The question is which of 12 crystals of space group P4/mmm has an elastic constant C13 of 122.89 GPa, within 5.00 GPa. The elastic constant C13 is calculated for one candidate at a time with PET-OMAD-S in UPET. Here are the values of volume per atom for the candidates, all from earlier calculations:

| candidate | volume per atom (Å³) |
|---|---|
| NaCu4Se3 | 17.705 |
| Zr3Pd5 | 17.120 |
| ZnAl7 | 16.020 |
| In2Pt8Bi | 17.167 |
| Sc2GaCu | 17.460 |
| Al2NiCu | 12.263 |
| TiAl6W | 15.117 |
| ZnNiAu2 | 14.306 |
| TiNbAl2Ru4 | 13.989 |
| Hg2Pt | 21.694 |
| In2Pt8P | 15.659 |
| CaIn2Sn | 25.093 |

Since earlier results for crystals of space group P4/mmm show that a larger volume per atom mostly comes with a lower elastic constant C13, that relation is used to decide which candidate to try.

For the first candidate, TiAl6W, the calculated elastic constant C13 is 57.14 GPa.

Being too low, this calls for a candidate with a volume per atom that is smaller. Al2NiCu, at 12.263 Å³, gives 125.54 GPa.

That matches the target of 122.89 GPa, and the search ends after two runs.